# Searching crystals that contain arsenic for a given maximum zone-centre phonon frequency without LO shift

I wanted to find, among 9 crystals that contain arsenic, one with a maximum zone-centre phonon frequency without LO shift of 448 cm⁻¹ give or take 20 cm⁻¹. Each candidate was calculated in turn with r2SCAN+D3(BJ)-ATM in the unnamed plane-wave code. Here is the volume per atom for each candidate, taken from earlier calculations:

| candidate | structure | volume per atom (Å³) |
|---|---|---|
| GaIn3BiAs3 | Amm2 | 29.0 |
| Al2AsP | Pmn2_1 | 21.5 |
| GaIn3SbAs3 | Amm2 | 28.4 |
| TaAsBr8 | P2/m | 30.1 |
| GaAs | wurtzite | 22.5 |
| In3AsP2 | Imm2 | 26.3 |
| BAs | zinc blende | 13.6 |
| Li4AsH | I4_1/a | 14.7 |
| AlIn5Sb4As2 | Cm | 31.4 |

Among crystals that contain arsenic, a larger volume per atom has mostly gone with a lower maximum zone-centre phonon frequency without LO shift in earlier results. I relied on that when picking candidates. The first run, on GaIn3BiAs3, gives 215 cm⁻¹. That is too low. The next candidate has a smaller volume per atom. It is GaAs, at 22.5 Å³, and it gives 270 cm⁻¹. To bring the value up, Al2AsP is chosen for its smaller volume per atom (21.5 Å³). Result: 438 cm⁻¹. So this is the crystal I was looking for.